# Search over biaxial strain in the (0001) plane for the in-plane stress of Nb2Mo2Se7S (P3m1)

The question is which biaxial strain in the (0001) plane brings the in-plane stress of Nb2Mo2Se7S (P3m1) to −1.160 GPa, within 0.200 GPa. It is answered with PBE+D3(BJ) in VASP 6.6.1. The data set covers -1, -0.5, +0.5 and +1 % and no other settings.

First run: at −1 %, −2.160 GPa. Because more stretching needs more tensile stress, a value that is too low calls for a move to −0.5 %. The run with −0.5 % gives −1.059 GPa. This matches the target of −1.160 GPa within the tolerance. The search stops after two runs. By interpolation between the runs, the value −1.160 GPa lies at about −0.546 %.